Question: which of 15 crystals of space group P6_3cm has a volume per atom of 15.71 Å³, within 0.50 Å³? Method: PBE+U in VASP 6.6.1, one candidate per run.

Each candidate is listed below with its mean atomic mass, which is already known.

| candidate | mean atomic mass (u) |
|---|---|
| Na8CrO6 | 22.13 |
| Li5CrAg3O6 | 33.75 |
| ScMnO3 | 29.58 |
| MnTlO3 | 61.46 |
| HoMnO3 | 53.57 |
| Mn3Cr2InO9 | 35.17 |
| TmMnO3 | 54.37 |
| DyMnO3 | 53.09 |
| Gd2AlRu | 110.64 |
| Sc2V3InO9 | 33.44 |
| LuMnO3 | 55.58 |
| Cs2Rb6VO6 | 61.70 |
| VCu8O6 | 43.69 |
| VAg8O6 | 67.33 |
| Li8CrO6 | 13.57 |

Earlier data on crystals of space group P6_3cm link the mean atomic mass to the volume per atom. A higher mean atomic mass there mostly means a larger volume per atom. This directs the search.

HoMnO3 is calculated first. It gives 12.76 Å³. This is too low. A crystal with a higher mean atomic mass is next: VAg8O6, with 67.33 u. It gives 15.71 Å³. This is within tolerance. The search ends with VAg8O6, at 15.71 Å³, after two runs.